**Matching a required volume per atom within a set of crystals of three elements**

One candidate at a time, PET-MAD-S 1.6+D3(BJ) calculations in UPET 0.3.1 give the volume per atom of 10 crystals of three elements, until one reaches 19.09 Å³ within 0.60 Å³.

For all candidates, the mean atomic mass is known beforehand:

```json
[
  {"candidate": "AlInAs2 (P-4m2)", "mean atomic mass (u)": 72.91},
  {"candidate": "Hg3PbTe4 (P-43m)", "mean atomic mass (u)": 164.92},
  {"candidate": "MgH6C2 (P2_1/c)", "mean atomic mass (u)": 6.04},
  {"candidate": "Al5AsP4 (R3m)", "mean atomic mass (u)": 33.37},
  {"candidate": "LaSO (Cmce)", "mean atomic mass (u)": 62.32},
  {"candidate": "SnSiO4 (F-43m)", "mean atomic mass (u)": 35.13},
  {"candidate": "LiBiF4 (R-3m)", "mean atomic mass (u)": 48.65},
  {"candidate": "Al5GaAs6 (Pm)", "mean atomic mass (u)": 54.51},
  {"candidate": "MgGeN2 (P3m1)", "mean atomic mass (u)": 31.24},
  {"candidate": "ZnGeN2 (R-3m)", "mean atomic mass (u)": 41.51}
]
```

Earlier results for crystals of three elements show that those with a higher mean atomic mass mostly have a larger volume per atom. The search uses this to choose the next candidate.

For AlInAs2, the first candidate, the result is 25.14 Å³.

Since the value is above the target, a crystal with a lower mean atomic mass is chosen next. This is ZnGeN2, at 41.51 u, and it gives 9.37 Å³.

Linear estimate from the last two results: a mean atomic mass of about 60.86 u. Nearest candidate left: LaSO, with 62.32 u, giving 19.13 Å³.

This crystal is the one that was looked for, and the search ends after three runs.